Biaxial strain in the (100) plane needed to reach a target effective electron mass for BiSbS3 (C2)

Sought here is the biaxial strain in the (100) plane that gives BiSbS3 (C2) an effective electron mass of 0.54 mₑ within 0.01 mₑ. The values come from r2SCAN in VASP 6.6.1. Before the calculations, each structure was relaxed with PBE. Sampling is restricted to 0, +1.2, +2.4 and +3.6 %, with nothing in between.

A first calculation at 0 % returns 0.60 mₑ. Too high: that was the outcome of the first run, made at the end of the available range. With the search now confined to one side, +2.4 % is tried next and gives 0.49 mₑ. Following a straight line through the last two runs leads to about +1.3 %. At +1.2 %, nearest to that, the result is 0.54 mₑ. The target of 0.54 mₑ is met within the tolerance, and the search is complete after three runs.